### Which of the crystals of space group R-3m that contain nitrogen has the bulk modulus we want?

Among 15 crystals of space group R-3m that contain nitrogen, the aim is one with a bulk modulus of 175 GPa, give or take 8 GPa. The bulk modulus is calculated with PET-OMAD-S in UPET for one candidate after another. Earlier calculations already give the mean nearest-neighbour distance of each candidate, as the table shows.

| candidate | mean nearest-neighbour distance (Å) |
|---|---|
| Hf3Ge3N8 | 1.97 |
| Pb2NCl | 2.70 |
| Zr5C2N3 | 2.29 |
| Hf3Si3N8 | 1.89 |
| ScAl2GaN4 | 2.08 |
| Sc4InN5 | 2.24 |
| NaSbN2 | 2.25 |
| Zr3Nb2N5 | 2.23 |
| TiMoN2 | 2.10 |
| LaHfN2 | 2.34 |
| ZrHf2N2 | 2.24 |
| YSc2InN4 | 2.28 |
| Zr3Hf2N5 | 2.25 |
| ScAlN2 | 2.11 |
| AlMoN2 | 2.04 |

A useful pattern holds for crystals of space group R-3m that contain nitrogen in earlier results: a larger mean nearest-neighbour distance mostly comes with a lower bulk modulus.

To begin, ScAl2GaN4 is calculated. Its bulk modulus is 232 GPa.

Since the value is above the target, Sc4InN5 follows, its mean nearest-neighbour distance of 2.24 Å being larger. It returns 197 GPa.

By a linear estimate from the last two results, the target lies near a mean nearest-neighbour distance of 2.34 Å. The closest remaining candidate is LaHfN2, at 2.34 Å, which yields 176 GPa.

This crystal fits, and the search ends here.